Finding the thickness of a film with (11-20) faces that gives PtSb (NiAs type) a chosen mean nearest-neighbour distance

The goal here is to find the thickness of a film with (11-20) faces at which PtSb (NiAs type) has a mean nearest-neighbour distance of 2.6904 Å, within 0.0009 Å. We answer this with PBE, using VASP. The set of allowed settings is limited to 4.2, 6.3, 8.5 and 10.6 Å.

The first run, at 6.3 Å, gives 2.6884 Å. We are below the target, but one run cannot tell us the direction. A second run at 10.6 Å gives 2.7016 Å. The target is bracketed by the runs at 6.3 Å and 10.6 Å. A run at 8.5 Å, in between, gives 2.6907 Å. This meets the tolerance, and the search finishes.